One candidate at a time, the density of states near the Fermi level of 10 crystals that contain titanium is calculated with LDA in GPAW until one lies within 0.040 states/eV per atom of 0.431 states/eV per atom.

The table below lists the mean nearest-neighbour distance for each candidate, taken from earlier calculations.

```
candidate	mean nearest-neighbour distance (Å)
TiCo (CsCl type)	2.5149
Ti3TaSi2Ge2 (Pmmm)	2.5731
TiTaW2Si4 (Pmm2)	2.5461
Ti2CuRu (P4/mmm)	2.6056
TiAgPt2 (P-6m2)	2.6839
TiTa (P3m1)	2.8342
TiO (C2/m)	2.0035
NaTiSeS (Pmm2)	2.4254
Sr2TiMnS6 (Fm-3m)	2.4552
TiCu (P4/nmm)	2.5365
```

The choice draws on earlier results for crystals that contain titanium: those with a larger mean nearest-neighbour distance mostly show a higher density of states near the Fermi level. For TiTa, the first candidate, the density of states near the Fermi level comes out as 1.421 states/eV per atom. The value lies above the target, so the search turns to a smaller mean nearest-neighbour distance and takes NaTiSeS, at 2.4254 Å. This gives 0.756 states/eV per atom. With the result too high, TiO is chosen for its smaller mean nearest-neighbour distance of 2.0035 Å. It yields 0.406 states/eV per atom. This crystal is the one the search was looking for, found after three runs.